I want the Poisson's ratio of SnAs (rock salt) to come to 0.2871, within 0.0010, and I search for the share of As replaced by Sb that achieves this with PET-OMAD-S calculations in UPET. I can only run the calculations at 0, 25, 75 and 100 %, so the answer must be picked from these settings.

My first run, at 75 %, gives 0.2997.

I am above the target and do not yet know in which direction to go. At 25 % I get 0.3120.

Wrong direction. I therefore try 100 % on the opposite side, which gives 0.2872.

That is within the tolerance, which ends the search.

Here are all of these runs in one table, in the order I carried them out.

```
share replaced (%)  Poisson's ratio
75                           0.2997
25                           0.3120
100                          0.2872
```